Search over biaxial strain in the (001) plane for a target minimum direct gap of AlGa3P4 (Amm2)

The aim is to find the biaxial strain in the (001) plane at which AlGa3P4 (Amm2) has a minimum direct gap of 3.050 eV to within 0.009 eV. Each run is a PBE0@PBE calculation in GPAW. The geometries come from a prior relaxation with PBE. Calculations are available only at -2, -1, 0, +1 and +2 %.

The search begins at +2 %, with a result of 2.845 eV. At the end of the range, the first run fell short of the target. That leaves the settings on one side only. With +1 %, the result is 2.942 eV. The last two runs, joined by a straight line, point to about −0.1 %. At 0 %, the nearest setting available, the result is 3.048 eV. The tolerance is met, and the search concludes.